### Finding the pressure at which La2MgS4 (spinel) reaches a target volume per atom

The aim is the pressure at which La2MgS4 (spinel) has a volume per atom of 26.54 Å³, to within 0.09 Å³. Calculations use LDA in CP2K. Runs are restricted to 0, 1.5, 3 and 4.5 GPa, and the search is confined to these settings.

The search begins at 0 GPa, with a result of 27.24 Å³. It is known that pressure lowers the volume per atom. Because the current value is too high, the next run used 3 GPa and obtained 26.02 Å³. The last two runs, joined by a straight line, point to about 1.7 GPa. At 1.5 GPa, the nearest available setting, the result is 26.59 Å³. Since the result is within the tolerance, the search ends.

All runs are collected in the following table in the order they were carried out.

| pressure (GPa) | volume per atom (Å³) |
|---|---|
| 0 | 27.24 |
| 3 | 26.02 |
| 1.5 | 26.59 |